This report tracks a search among 10 crystals that contain aluminium for a maximum zone-centre phonon frequency without LO shift of 728 cm⁻¹ within 20 cm⁻¹, using MACE-MPA-0 in MACE 0.3.16, one candidate per run. Earlier calculations give the following volume per atom for the candidates:

```
candidate	volume per atom (Å³)
TaZn2AlO6 (Fm-3m)	11.197
HfAl2PbO6 (R32)	10.865
Al3In3As4N2 (P3m1)	21.484
AlGaB2As4 (P-42m)	18.544
Sc2AlGaN4 (P4/mmm)	10.546
Al2B3As5 (R3m)	17.605
YAl3Ga2N6 (Cm)	12.049
AlCd2Cu5 (I4/mmm)	14.348
ScAl2GaO6 (I-42m)	9.598
YAlO3 (C2/m)	12.122
```

Earlier results for crystals that contain aluminium show that those with a larger volume per atom mostly have a lower maximum zone-centre phonon frequency without LO shift. This guides the choice. We start with AlGaB2As4. Its maximum zone-centre phonon frequency without LO shift comes out as 401 cm⁻¹. The result is below the target, so the next candidate has a smaller volume per atom. YAlO3, at 12.122 Å³, gives 740 cm⁻¹. This crystal is therefore the one looked for. Search complete after two runs.